Finding the strain along [111] under uniaxial stress that brings RuW7 (Im-3m) to a chosen density

This search asks which strain along [111] under uniaxial stress gives RuW7 (Im-3m) a density of 18.768 g/cm³, to within 0.010 g/cm³. Each step is a PBEsol calculation in VASP 6.6.1. Only the settings -1.6, -0.8, 0, +0.8 and +1.6 % are available for calculation.

At 0 %, the calculation returns 18.642 g/cm³.

The value so far is too low. Since stretching a crystal usually lowers its density, the next run moves to -0.8 %, which gives 18.702 g/cm³.

Fitting a straight line to the last two runs, we expect the target at about -1.68 %. The run at -1.6 %, the nearest setting, returns 18.761 g/cm³.

This result lies close enough to the target of 18.768 g/cm³, and the search ends after three runs.